## Selecting the biaxial strain in the (0001) plane for a given mean nearest-neighbour distance in SnSeS (P6_3mc)

For SnSeS (P6_3mc), the biaxial strain in the (0001) plane is to be found at which the mean nearest-neighbour distance equals 2.6375 Å within 0.0020 Å. To this end, a series of calculations is performed in VASP 6.6.1 with r2SCAN+D3(BJ). Runs were possible at 0, +1, +2 and +3 % only, and the discussion below is confined to these settings.

At +3 %, the initial calculation yields a value of 2.6602 Å.
At +1 %, the calculation gives 2.6383 Å. This setting was selected because the preceding value was too high and because stretching a crystal usually moves its atoms apart.
The deviation from the target is within the tolerance. The search is accordingly complete after two runs.